## Selecting among crystals of space group P-3m1 a crystal with a chosen density

We wish to identify which of 11 crystals of space group P-3m1 comes within 0.300 g/cm³ of a density of 10.964 g/cm³. Each candidate is calculated separately in GPAW 26.7.0 with LDA.

We already know the mean atomic mass of all candidates. It is listed below.

| candidate | mean atomic mass (u) |
|---|---|
| Ge3C | 57.5 |
| HfTiS4 | 59.1 |
| LiVS2 | 30.5 |
| GeSn2Se3 | 91.2 |
| ZnPtGe2 | 101.4 |
| Na2PtC2 | 53.0 |
| CuPtSn2 | 124.0 |
| Ba2TiVS6 | 56.6 |
| SrAu2SnO4 | 83.0 |
| Hf2TiC3 | 73.5 |
| Y2Se3 | 82.9 |

Earlier results for crystals of space group P-3m1 show that those with a higher mean atomic mass mostly have a higher density. We use this trend to guide our choice.

The first candidate is Na2PtC2, with a calculated density of 5.120 g/cm³. The result falls short of the target. Following the rule of thumb, we move to a higher mean atomic mass and calculate ZnPtGe2, whose mean atomic mass is 101.4 u. The result is 9.877 g/cm³. The result lies below the target. We therefore turn to CuPtSn2, which has a higher mean atomic mass of 124.0 u, and obtain 11.068 g/cm³. Its value matches the target of 10.964 g/cm³ within the tolerance, so this crystal is the one we sought.